Here the target is a band gap of 0.983 eV, within 0.200 eV. There are 15 crystals that contain germanium to choose from. We work through them one at a time with AK13 in VASP. The calculations used structures already relaxed with a different method, r2SCAN. We start from the mean atomic mass, which is known for all candidates:

```
candidate,mean atomic mass (u)
SrAl2Ge2O8 (P-3),32
Zn2Cu4GeSnSe8 (Amm2),76
ZnCu2GeSe4 (I-42m),73
Si7Ge (Pmm2),34
Zn2GePbP4 (I-4),67
MgGeAsP (I2_12_12_1),51
SiGe3O8 (Pmmm),31
SrAlGaGe2O8 (P3),35
Zn2SiGeP4 (I-4),44
TiGe3O8 (Pmmm),33
SrGa2Ge2O8 (P-3),38
ZnGeP2 (I-42d),50
Ge3SnO8 (Pmmm),39
SiGe (zinc blende),50
Mg2SiGeP4 (I-4),34
```

Earlier results for crystals that contain germanium show a pattern. Those with a higher mean atomic mass mostly have a smaller band gap. This guides our choice.

SiGe comes first. Its band gap is 1.532 eV. This is above the target. Next comes MgGeAsP, whose mean atomic mass is higher: 51 u. It gives 2.168 eV. The result for MgGeAsP moved away from the target, against the rule of thumb. So the mean atomic mass is not all that counts. We carry on. A higher mean atomic mass should bring the value down. So we try Zn2GePbP4, at 67 u. The result is 0.914 eV. That is the crystal we wanted. It took three runs.